**Dependence of the strain normal to the plane of Cu2ZnSnSe4 (I-42m) on biaxial strain in the (110) plane**

A search was made for the biaxial strain in the (110) plane that brought the strain normal to the plane of Cu2ZnSnSe4 (I-42m) to 1.92 %, within 0.20 %, using calculations with PBEsol in the unnamed code. The calculations were restricted to -2, -1, +1 and +2 %, and no other settings were available.

The search began at +2 %, where the result was -1.66 %. The current value was too low, and because a crystal that is stretched in a plane usually gets thinner across it, the search turned to the side this implied. At +1 % the result was -0.87 %.

The last two results, joined by a straight line, pointed to roughly -2.5 %. Since -2 % was the nearest available setting, the run was made there, giving 1.82 %. This value satisfied the tolerance set for the target, and the search finished after three runs in total.